### Finding the thickness of a film with (110) faces that gives InTe (rock salt) a target work function

Goal: a work function of 4.442 eV for InTe (rock salt), within 0.010 eV, by varying the thickness of a film with (110) faces. All runs use LDA in PySCF 2.15.1. Geometries were relaxed with PBEsol in a preceding step. Each run must use one of the following settings: 4.4, 8.7, 13.1 and 17.4 Å.

The search starts at 8.7 Å with a result of 4.526 eV. The value is too high. With only one run the direction is unknown, so the next run probes 4.4 Å and gives 4.634 eV. Since the last step led away from the target, the search turns to 13.1 Å, which gives 4.448 eV. This is within the tolerance, so the search ends.